This search targets a change in volume per atom of 7.9 %, within 0.1 %, among 13 indium-doped crystals. Each candidate is calculated separately with r2SCAN in GPAW 26.7.0.

Previous calculations provide the following values of distance to the site's neighbours for the candidates:

| candidate | crystal structure | defect | mean distance to neighbours (Å) |
|---|---|---|---|
| CaSi2 | R-3m | In-doped, cell of 24 atoms | 2.5418 |
| Ti3Al | P6_3/mmc | In-doped, cell of 24 atoms | 2.9058 |
| NbSiAs | P4/nmm | In-doped, cell of 24 atoms | 2.6719 |
| CaMgFeH6 | F-43m | In-doped, cell of 36 atoms | 1.9032 |
| ZrAl3 | I4/mmm | In-doped, cell of 32 atoms | 2.9826 |
| Al12W | Im-3 | In-doped, cell of 26 atoms | 2.8996 |
| MgCd3Se2S2 | Cmm2 | In-doped, cell of 32 atoms | 2.6058 |
| GeSnO4 | P-42_1m | In-doped, cell of 24 atoms | 2.1134 |
| PtSnSe4 | Imma | In-doped, cell of 24 atoms | 2.7575 |
| HfGeSn2O8 | Immm | In-doped, cell of 24 atoms | 2.1329 |
| ZnGeO3 | R3c | In-doped, cell of 40 atoms | 2.1141 |
| MgZnCd2O4 | Pm | In-doped, cell of 32 atoms | 2.0783 |
| Pd | fcc | In-doped, cell of 27 atoms | 2.7843 |

Prior data on indium-doped crystals link a larger distance to the site's neighbours with a smaller change in volume per atom in most cases. This relation directs the search.

The search begins with In-doped MgCd3Se2S2. Its calculated change in volume per atom is 1.7 %. The result falls short of the target. We turn to In-doped CaMgFeH6, whose distance to the site's neighbours is smaller at 1.9032 Å, and obtain 7.9 %. This is the crystal sought, and the search ends after two runs.